For SiGe2Sn (P3m1), we look for the biaxial strain in the (0001) plane that brings the density to 4.739 g/cm³, allowing a deviation of 0.010 g/cm³, and we do so by running GFN1-xTB calculations in tblite. In answering this, we are restricted to the settings at which a run can be made, namely -2, -1, 0, +1 and +2 %.

We begin at -1 %, where the calculation yields 4.811 g/cm³. We know that stretching a crystal usually lowers its density. With the current value too high, this points us toward 0 %, and the run there gives 4.745 g/cm³. Since this is within the tolerance of the target, the search ends at this point.